Goal: an effective hole mass of 0.250 mₑ for GaIn2As3 (Cc), within 0.006 mₑ, by tuning the share of In replaced by Al. Calculations: LAK in VASP 6.6.1. Geometries: relaxed earlier with PBEsol, then kept fixed for these calculations. The settings open to me are 0, 25, 50, 75 and 100 %, and nothing else.

Starting at 75 %, I get 0.226 mₑ. That is too low, and one run does not tell me which way to go, so I made a second run at 50 %. It gives 0.197 mₑ. By a straight line through the last two results, the target lies at about 96 %. I ran the nearest setting, 100 %, and got 0.247 mₑ. That matches 0.250 mₑ within tolerance. Done.